Among 10 films that contain selenium, one with an ionisation energy of 3.400 eV (tolerance 0.040 eV) is sought. Each candidate is calculated separately, r2SCAN in VASP. The candidates and their mean nearest-neighbour distances, as found in earlier calculations, are as follows.

| candidate | crystal structure | film | mean nearest-neighbour distance (Å) |
|---|---|---|---|
| Cd3Se2S(001) | Immm | 11.8 Å | 2.686 |
| ZnCdSeS(010) | Pmc2_1 | 7.0 Å | 2.403 |
| Zn3SeS2(11-20) | P3m1 | 5.8 Å | 2.297 |
| NaInSe2(11-20) | R-3m | 7.9 Å | 2.691 |
| Cd5Se2S3(100) | I-4m2 | 8.4 Å | 2.528 |
| MgCdSe2(11-20) | R3m | 6.5 Å | 2.544 |
| Zn2BeSeS2(010) | Imm2 | 22.2 Å | 2.198 |
| Zn5Te4Se(010) | Cm | 8.5 Å | 2.527 |
| KHgSe(001) | C2/m | 21.7 Å | 2.942 |
| Cd2TeSe(100) | P4/nmm | 8.3 Å | 2.644 |

Earlier results for films that contain selenium show that those with a larger mean nearest-neighbour distance mostly have a lower ionisation energy. This guides the choice of the next candidate.

First candidate: Zn3SeS2(11-20), ionisation energy 6.139 eV. Too high, so a crystal with a larger mean nearest-neighbour distance is next: KHgSe(001) (mean nearest-neighbour distance 2.942 Å). It gives 3.410 eV. The search ends with KHgSe(001) at 3.410 eV. Target 3.400 eV, two runs in total.